Finding the biaxial strain in the (001) plane that gives Ti4VCN4 (Immm) the wanted strain normal to the plane

The goal is a strain normal to the plane of 0.5 %, within 0.1 %, for Ti4VCN4 (Immm). The setting to adjust is the biaxial strain in the (001) plane, and each run uses MACE-MPA-0 in MACE 0.3.16. For this exercise, the available settings are limited to -1.6, -0.8, +0.8 and +1.6 %.

Starting at −1.6 %, the result is 1.0 %. So far the result is too high, and it is known that a crystal that is stretched in a plane usually gets thinner across it. The search therefore continues with +0.8 % and obtains −0.5 %. A straight line through the last two runs reaches the target at about −0.80 %. The nearest available setting is −0.8 %, which gives 0.5 %. With this, the result is within the tolerance and we stop after three runs.

In the table that follows, the runs described above are given in the same order as they were run.

```json
[
  {"strain (%)": -1.6, "normal strain (%)": 1.0},
  {"strain (%)": 0.8, "normal strain (%)": -0.5},
  {"strain (%)": -0.8, "normal strain (%)": 0.5}
]
```